Selection of a crystal from crystals that contain zinc by its Young's modulus

Which of 10 crystals that contain zinc reaches a Young's modulus of 154 GPa? A deviation of up to 9 GPa is accepted. The candidates are calculated one after the other, using MACE-MPA-0 in MACE.

Input data: the volume per atom of each candidate, from earlier calculations.

```
candidate,volume per atom (Å³)
Mg2ZnSnO4 (P4/mmm),11.846
ZnCu2SnO4 (I-4),13.242
Zn2SeO (P3m1),17.696
YZnAlPd (F-43m),18.424
Ca4ZnO5 (I4/m),13.301
Mg3ZnSi4N8 (P1),10.809
Zn4CuO5 (Imm2),12.363
Mg3ZnSi2O8 (R-3m),9.858
MgZn2Se3 (P-3m1),19.776
CaLi4ZnSn2 (R-3m),19.951
```

For crystals that contain zinc, earlier results link the volume per atom to the Young's modulus. A larger volume per atom mostly means a lower Young's modulus. Candidates are chosen accordingly.

The first candidate is Mg3ZnSi2O8. Its Young's modulus comes out as 247 GPa.

The last result is too high. A crystal with a larger volume per atom is next. This is Ca4ZnO5, with a volume per atom of 13.301 Å³. It gives 158 GPa.

Its value meets the target of 154 GPa within the tolerance. The search stops with this crystal.